## Dependence of the minimum direct gap of Si5Ge3 (Cmm2) on pressure

This section locates, by LDA calculations in ABINIT 10.8.3, the pressure for which the minimum direct gap of Si5Ge3 (Cmm2) equals 0.270 eV within 0.004 eV. The geometries entering these calculations had been relaxed with PBE. Calculations are available only at 0, 2, 4 and 6 GPa.

Starting at 0 GPa, we obtain 0.353 eV.
The first run sat at the edge of the available settings and exceeded the target. The search therefore moved inward to 2 GPa, where the result was 0.325 eV.
The linear estimate from the last two runs places the target near 5.9 GPa. We run at 6 GPa, the closest available setting, and obtain 0.269 eV.
The result meets the target of 0.270 eV within the tolerance, ending the search after three runs.

All runs are collected in the table below, in the order of execution.

| pressure (GPa) | minimum direct gap (eV) |
|---|---|
| 0 | 0.353 |
| 2 | 0.325 |
| 6 | 0.269 |